We search 16 crystals that contain chromium for one with a mean nearest-neighbour distance of 1.9312 Å. A deviation of up to 0.0300 Å is accepted. Each candidate is calculated in turn with SevenNet-0 in SevenNet 0.13.0.

For every candidate, the mean atomic mass is known beforehand. The following table gives it.

| candidate | structure | mean atomic mass (u) |
|---|---|---|
| ZrHfCrN3 | I4mm | 61 |
| Nb2CrFe | P4/mmm | 73 |
| Nb2CrWN4 | P-3m1 | 60 |
| Cr3Ga | Pm-3n | 56 |
| Cr6GaBi | P-6m2 | 74 |
| Nb2Cr2SiC3 | P3m1 | 44 |
| Cr3MoO8 | Cmmm | 32 |
| CrSb | NiAs type | 87 |
| Sr2TiCrO6 | P4/mmm | 37 |
| Sr2CrO4 | I4/mmm | 42 |
| TaCrN2 | P4/mmm | 65 |
| CuCrO2 | C2/m | 37 |
| Zr2Ti2CrN5 | Immm | 40 |
| TaCrCN | Pmm2 | 65 |
| Nb4CrN5 | I4/mmm | 49 |
| Sr2CrPbO6 | Fm-3m | 53 |

Within crystals that contain chromium, crystals with a higher mean atomic mass mostly show a larger mean nearest-neighbour distance. This comes from earlier results. It guides which candidate we try.

Nb2CrWN4 is the first candidate. It gives a mean nearest-neighbour distance of 2.1830 Å.

Since the result is too high, the next candidate has a lower mean atomic mass. It is Sr2CrO4, whose mean atomic mass is 42 u. The calculation gives 2.1113 Å.

This result is too high. A crystal with a lower mean atomic mass is tried next. That is Cr3MoO8, with a mean atomic mass of 32 u. It gives 1.9457 Å.

The result lies within the tolerance. So this is the crystal sought.